Using SCAN in VASP, candidates from 14 crystals of space group F-43m are calculated one after another until one has a minimum direct gap of 1.6 eV, within 0.2 eV. The structures used here were relaxed with PBEsol in advance.

Each candidate's mean atomic mass is known beforehand, as listed below.

| candidate | mean atomic mass (u) |
|---|---|
| SiGeO4 | 27.45 |
| SiGe5N8 | 35.95 |
| In5AgS8 | 67.03 |
| HfTiSnPbO6 | 64.83 |
| TiSiO4 | 23.32 |
| SrCaZrHfO6 | 49.34 |
| MgZnAl4O8 | 23.26 |
| CaAlPbBiO6 | 57.92 |
| MgZnIn4O8 | 48.35 |
| CsRbTeI6 | 123.04 |
| MgZnGa4O8 | 35.47 |
| ZrSiO4 | 30.55 |
| Hf5SiN8 | 73.76 |
| HfSiO4 | 45.10 |

Guide for crystals of space group F-43m, from earlier results: a higher mean atomic mass mostly comes with a smaller minimum direct gap.

The first candidate is HfTiSnPbO6. Its minimum direct gap comes out at 2.5 eV. Too high, so next is Hf5SiN8, with its higher mean atomic mass (73.76 u). It comes out at 1.5 eV. This crystal is the one looked for, found after two runs.